Which of 15 films that contain phosphorus has an ionisation energy of 5.928 eV, within 0.040 eV? We calculate the ionisation energy one candidate at a time with LDA in GPAW 26.7.0. Prior relaxation of the structures used PBE.

Earlier calculations give the band gap of each candidate:

| candidate | crystal structure | film | band gap (eV) |
|---|---|---|---|
| CuSi2P3(11-20) | P3m1 | 3.8 Å | 0.8 |
| Si2P2O(010) | Cmc2_1 | 9.5 Å | 1.0 |
| Al2Ga3As3P2(100) | Imm2 | 6.0 Å | 0.4 |
| In2B2AsP3(11-20) | – | 7 Å, As at the surface | 0.4 |
| GaIn2AsP2(100) | Imm2 | 6.2 Å | 0.6 |
| InP(110) | zinc blende | 10.5 Å | 1.0 |
| In2B2SbP3(11-20) | – | 7 Å, Sb at the surface | 0.3 |
| Al5P4N(100) | Imm2 | 7.5 Å | 1.4 |
| LiP5(100) | Pna2_1 | 5.2 Å | 0.6 |
| Al2GaP3(100) | I-4m2 | 7.8 Å | 1.3 |
| ZnGeP2(110) | I-42d | 3.9 Å | 1.3 |
| Al2PN(11-20) | R3m | 3.5 Å | 2.7 |
| AlGaSbP(11-20) | R3m | 4.1 Å | 1.6 |
| In2PN(11-20) | P3m1 | 9.7 Å | 0.3 |
| GaInSbP(11-20) | R3m | 6.4 Å | 0.2 |

Guided by earlier results for films that contain phosphorus, in which the ionisation energy is mostly higher where the band gap is larger, the search proceeds accordingly.

The first candidate is LiP5(100), with an ionisation energy of 4.753 eV.

The value is too low. Next comes Al2PN(11-20), with a larger band gap of 2.7 eV, giving 5.920 eV.

No further candidates need to be examined, since this crystal meets the tolerance.